**Search over biaxial strain in the (001) plane for a target mean nearest-neighbour distance in BaAl4PbTe8 (P422)**

This section follows a search for the biaxial strain in the (001) plane that brings the mean nearest-neighbour distance of BaAl4PbTe8 (P422) to 2.777 Å, with a tolerance of 0.001 Å, based on PBE runs in GPAW. Runs are available at -3, -1.5, 0, +1.5 and +3 % and at no other settings, which means the setting in question can only be one of these.

Starting at 0 %, the calculation gives 2.782 Å. It is known that stretching a crystal usually moves its atoms apart. With the current value too high, this pointed the search toward −1.5 %, and the run there gave 2.777 Å. This satisfies the tolerance, and the search is complete.